The aim is to find the share of Ge replaced by Sn that brings the lattice parameter a of GeBiSbSe4 (single layer) to 4.067 Å, within 0.004 Å. We answer this with PBEsol in VASP 6.6.1. The available settings are limited to 0, 33.3, 66.7 and 100 %.

At 66.7 %, the first calculation yields 4.044 Å. This is too low, and a single run does not show which way to go, so we add a run at 100 %. It gives 4.068 Å. This lies within the tolerance of the target, and the search ends here. By interpolation, the value would equal 4.067 Å at approximately 98.6 %.